# Dependence of the band gap of SnSiO4 (P2_1/c) on pressure

The question is at which pressure the band gap of SnSiO4 (P2_1/c) comes to 2.27 eV to within 0.02 eV. It is answered by calculations with PBEsol in VASP 6.6.1. The protocol allows calculations at 0, 2.5, 5 and 7.5 GPa and at no intermediate or further settings.

The first run is made at 0 GPa and gives 2.07 eV. Since the result at the extreme setting was already too low, the search continues on the one remaining side with 5 GPa, which gives 2.28 eV.

This meets the target of 2.27 eV within the tolerance, and the search stops here. Interpolated between neighbouring runs, exactly 2.27 eV falls at about 4.76 GPa.